Tuning the volume per atom of EuGa4 (I4/mmm) by biaxial strain in the (001) plane

The volume per atom of EuGa4 (I4/mmm) should come to 21.89 Å³, within 0.05 Å³. I search over the biaxial strain in the (001) plane, with PBE in VASP. I have no settings other than 0, +1.5, +3 and +4.5 % to work with.

First run, at 0 %: 20.84 Å³. The value so far is too low. Since stretching a crystal usually gives it more volume, I moved to +1.5 %, which gave 21.21 Å³. A linear estimate gives about +4.3 %. I take +4.5 %, the nearest setting, and get 21.91 Å³. This result is within the tolerance, so no further runs are needed.

Below are all runs, in the order in which I ran them.

```
strain (%)  volume per atom (Å³)
0                          20.84
1.5                        21.21
4.5                        21.91
```